Finding the biaxial strain in the (001) plane at which Si3Ge2Sn3C4 (Cm) has the desired volume per atom

This search concerns Si3Ge2Sn3C4 (Cm): which biaxial strain in the (001) plane brings its volume per atom to 16.283 Å³, within 0.030 Å³? Each run is a calculation with PBEsol in VASP. Runs can be carried out at the following settings only: 0, +1, +2 and +3 %.

Starting at 0 %, the result is 16.070 Å³. It is known that stretching a crystal usually gives it more volume. With the current value too low, this points to +1 % as the next setting, which gives 16.267 Å³. This agrees with the target of 16.283 Å³ within the tolerance. The search stops.